**The maximum zone-centre phonon frequency without LO shift across crystals that contain silver: a search for a set value**

The task is to find which of 15 crystals that contain silver has a maximum zone-centre phonon frequency without LO shift of 2202 cm⁻¹, within 20 cm⁻¹. The maximum zone-centre phonon frequency without LO shift is calculated for one candidate at a time with PBEsol in VASP 6.6.1.

The mean nearest-neighbour distance of each candidate is known from earlier calculations and is listed below.

| candidate | mean nearest-neighbour distance (Å) |
|---|---|
| InAgPt2 (P4/mmm) | 2.82 |
| Ag2HgGe (F-43m) | 2.89 |
| Ag2AuSb (P-3m1) | 2.85 |
| AgPd2Ru (Heusler) | 2.70 |
| K2LaAgCl6 (Fm-3m) | 2.88 |
| Hf2Ag (I4/mmm) | 2.97 |
| AgCSN (P6_3mc) | 1.53 |
| AgPt3 (Cu3Au type) | 2.78 |
| AgSnN (P6_3mc) | 2.33 |
| Ag3Pd3Sn2 (Pmm2) | 2.84 |
| AgMo3 (Pm-3n) | 2.57 |
| InAg2Ge (Heusler) | 2.91 |
| Ag2F (CdI2 type) | 2.45 |
| CdAg2SiS4 (I-42m) | 2.28 |
| CuAgI2 (P-4m2) | 2.64 |

Within crystals that contain silver, earlier results associate a larger mean nearest-neighbour distance mostly with a lower maximum zone-centre phonon frequency without LO shift, which guides the choice.

AgSnN is calculated first. Its maximum zone-centre phonon frequency without LO shift is 457 cm⁻¹. As the result lies below the target, AgCSN is chosen next for its smaller mean nearest-neighbour distance of 1.53 Å. It yields 2206 cm⁻¹. This lies within the tolerance, which identifies this crystal as the one sought.